At which strain along [100] under uniaxial stress does the minimum direct gap of Sr2HfO4 (I4/mmm) reach 3.974 eV, within 0.008 eV? Calculations with PBE in ABINIT 10.8.3 are used to find it. The available settings are -2, -1, 0, +1 and +2 %, and runs at any other setting are not possible.

The search begins at 0 %, which gives 3.888 eV. Too low. To find the direction, a second run follows at -1 %, giving 3.930 eV. The last two results, joined by a straight line, reach the target at about -2.0 %. At -2 %, the nearest available setting, the result is 3.974 eV. This meets the target: -2 % gives 3.974 eV.